The aim is to find, among 11 films with (0001) faces, a crystal whose ionisation energy is 6.68 eV to within 0.10 eV. Each candidate is calculated in turn with HSE06 using VASP 6.6.1. Before these calculations, all structures had been relaxed with PBE. For each candidate, the band gap is known from previous calculations and is shown below.

| candidate | crystal structure | film | band gap (eV) |
|---|---|---|---|
| Al2O3(0001) | R-3c | 8.7 Å | 6.3 |
| Si3N4(0001) | P6_3/m | 7.3 Å | 3.2 |
| Ge3H(0001) | – | 10 Å, H-capped, H at the surface | 0.8 |
| MgO(0001) | P6_3/mmc | 6.3 Å | 4.7 |
| Ge3Br(0001) | – | 10 Å, H-capped, Br at the surface | 0.6 |
| In2S3(0001) | R-3c | 11.9 Å | 1.7 |
| B6P(0001) | R-3m | 7.9 Å | 2.2 |
| Sn3N4(0001) | P6_3/m | 8.7 Å | 0.9 |
| GeO2(0001) | – | 10 Å, O at the surface | 5.1 |
| Cu3AgO2(0001) | R-3m | 6.1 Å | 2.2 |
| Li3Bi(0001) | P6_3/mmc | 8.5 Å | 1.4 |

Among films with (0001) faces, earlier results indicate that a larger band gap usually goes with a higher ionisation energy. That trend is used to guide the search. The search begins with Ge3Br(0001), for which the ionisation energy is 5.82 eV. That is too low, so the next candidate should have a band gap that is larger: Li3Bi(0001), with 1.4 eV. It gives 3.38 eV. The result for Li3Bi(0001) moved away from the target, against the rule of thumb, so the band gap is evidently not all that matters. The search continues regardless. Being too low, this calls for a candidate with a band gap that is larger. GeO2(0001), at 5.1 eV, gives 9.60 eV. The last two results, joined by a straight line, suggest a band gap of about 3.4 eV. That makes Si3N4(0001) the next choice, with 3.2 eV, and it returns 6.61 eV. This is the crystal we were looking for, so the search stops here.